Finding the strain along [001] under uniaxial stress at which RbBr (rock salt) reaches a target volume per atom

This search targets a volume per atom of 40.07 Å³ (within 0.05 Å³) for RbBr (rock salt) by varying the strain along [001] under uniaxial stress. All runs use PET-OMAD-S in UPET. The settings available to me were -3, -2, -1 and 0 %, and I have no results in between.

The initial run at −1 % gives a value of 39.78 Å³. At this point my result was too low. It is known that stretching a crystal usually gives it more volume, so the next setting I chose was 0 %, and it yielded 40.09 Å³. The result agrees with 40.07 Å³ within the tolerance, which concluded the search. In total I made two runs. By interpolation between the runs, a value of exactly 40.07 Å³ corresponds to roughly −0.06 %.